Setting share of Zr replaced by Ti so that ZrO2 (P4_2/nmc) has the wanted density

Question: at which share of Zr replaced by Ti does the density of ZrO2 (P4_2/nmc) reach 5.7 g/cm³, within 0.1 g/cm³? Answered with PET-MAD-S 1.6 calculations in UPET. Calculations can be done at 0, 25, 50, 75 and 100 % only.

Run 1 at 50 % yields 5.2 g/cm³. The value is below the target, and the direction is not yet known. Second run at 100 % gives 4.5 g/cm³.

Drawing a straight line through the last two results gives about 14 %. 25 % is the nearest setting and yields 5.6 g/cm³. This is within the tolerance, so the search ends.